### Screening crystals of space group Cm for a given longitudinal speed of sound

Among 14 crystals of space group Cm, one is sought whose longitudinal speed of sound equals 5.4 km/s within 0.1 km/s. Each candidate is calculated in turn with PET-MAD-S 1.6 in UPET. From earlier calculations, the mean nearest-neighbour distance is known for every candidate. The values are shown below.

| candidate | mean nearest-neighbour distance (Å) |
|---|---|
| Zn5Te4Se | 2.5738 |
| Al2GaSbN2 | 2.0467 |
| Cu2HgSiSe3S | 2.3030 |
| Al5SbAs3P | 2.4526 |
| Zn6Cd2SeS7 | 2.3674 |
| Mg2ZnSeS2 | 2.4024 |
| Ga3In3SbAs5 | 2.5354 |
| ZnHg2SeS2 | 2.4350 |
| Al2GaPN2 | 1.9864 |
| TaNbW2S5O3 | 2.1656 |
| AlIn4Sb3As2 | 2.6328 |
| Ga5SbAs3P | 2.4402 |
| In5SbAs3P | 2.6281 |
| ZnHg2Te2S | 2.5257 |

For crystals of space group Cm, earlier results show a general trend: where the mean nearest-neighbour distance is larger, the longitudinal speed of sound is mostly lower. This trend guides the choice.

The calculation for Al2GaPN2, the first candidate, gives 8.4 km/s. Since the result is above the target, a crystal with a larger mean nearest-neighbour distance is chosen next. This is Mg2ZnSeS2, whose mean nearest-neighbour distance is 2.4024 Å, and its result is 5.4 km/s. That result is within the tolerance, so this is the crystal that was sought.